Among 15 crystals of three elements, one with an effective electron mass of 0.263 mₑ, within 0.030 mₑ, is sought. Candidates are calculated one at a time with PBE in SIESTA. All structures used here had previously been relaxed with PBEsol. The minimum direct gap of each candidate, known from earlier calculations, is listed below.

| candidate | structure | minimum direct gap (eV) |
|---|---|---|
| Al6GaP7 | R3m | 2.3 |
| Zr3HfS8 | P-43m | 0.9 |
| ZrHf3O8 | I-42m | 4.4 |
| Cd5Te4Se | R3m | 0.6 |
| CaIn2Se4 | Aem2 | 1.5 |
| Si3GeO8 | C2/m | 3.7 |
| SiGe5N8 | R-3m | 2.2 |
| AlTlF4 | I4/mcm | 4.2 |
| GaBO3 | R-3c | 4.1 |
| MgSn2O5 | Cmcm | 2.0 |
| GaAlSb2 | R3m | 0.4 |
| Cs5Br4Cl | I4/m | 4.6 |
| Al2SbAs | Cm | 0.7 |
| ZrSi5N8 | Pm | 2.7 |
| RbLuS2 | R-3m | 3.0 |

Since earlier results for crystals of three elements mostly pair a larger minimum direct gap with a larger effective electron mass, the search is steered accordingly.

The search starts with RbLuS2, which gives 0.475 mₑ.

Since the result is too high, SiGe5N8 is taken next, with its smaller minimum direct gap of 2.2 eV. It gives 0.403 mₑ.

A linear estimate from the last two results places the target near a minimum direct gap of 0.6 eV. The closest remaining candidate is Cd5Te4Se (0.6 eV), which gives 0.067 mₑ.

The last two results, joined by a straight line, point to a minimum direct gap of about 1.5 eV. Of the remaining crystals, CaIn2Se4, with 1.5 eV, is closest and gives 0.206 mₑ.

A straight line through the last two results puts the target at a minimum direct gap of about 1.9 eV. Of the crystals left, MgSn2O5 comes nearest, at 2.0 eV, and gives 0.269 mₑ.

This crystal is therefore the one sought, found after five runs.